So, for GeO2 (Pbcn), we're looking for the shear strain between [010] and [100] where the mean nearest-neighbour distance comes out at 1.8639 Å, within 0.0006 Å. Each run is a PBEsol calculation in the unnamed code. Our options for the calculation are 0, +1.5, +3 and +4.5 %. Any answer has to be one of these.

Our first run is at 0 %, and it returns 1.8759 Å. Look at where we started: an end of the range, and the value was already too high. Only one direction is left, so we go to +1.5 %, which gives 1.8740 Å. Still short of the target after that step, so the next run goes further, to +3 %. It gives 1.8688 Å. A straight line through the last two runs hits the target at about +4.4 %. The nearest available setting is +4.5 %, and there we get 1.8635 Å. Close enough to 1.8639 Å, and the search ends after four runs.